The question here is which of 13 crystals that contain sodium has a transverse speed of sound of 1.64 km/s, within 0.10 km/s. The transverse speed of sound is calculated with PBEsol in VASP 6.6.1, one candidate at a time.

The following table gives the mean nearest-neighbour distance of the candidates, as found in earlier calculations.

| candidate | mean nearest-neighbour distance (Å) |
|---|---|
| Na4TlBrCl4 (R-3m) | 2.869 |
| Na2InH4ClO4 (P4/nmm) | 1.410 |
| NaTl3 (Cu3Au type) | 3.369 |
| NaScTi2O6 (Fm-3m) | 2.059 |
| Na2Be2SbAs (P-6m2) | 2.591 |
| NaLaSi2O6 (P4/mmm) | 1.937 |
| Na2AgSn (F-43m) | 3.044 |
| Na3LiBr4 (Pm-3m) | 2.912 |
| BaNaAs (P-6m2) | 3.050 |
| NaGaS2 (I-42d) | 2.398 |
| Na2PdC2 (P-3m1) | 1.952 |
| NaBeBi (P6_3/mmc) | 2.762 |
| NaSbTe2 (R-3m) | 3.100 |

The choice is guided by a trend seen in earlier results for crystals that contain sodium: a larger mean nearest-neighbour distance mostly comes with a lower transverse speed of sound. We begin with Na4TlBrCl4, which gives 1.91 km/s. The value lies above the target, so the next candidate should have a larger mean nearest-neighbour distance. We choose BaNaAs (3.050 Å) and obtain 1.67 km/s. This is the crystal we wanted, and the search ended after two runs.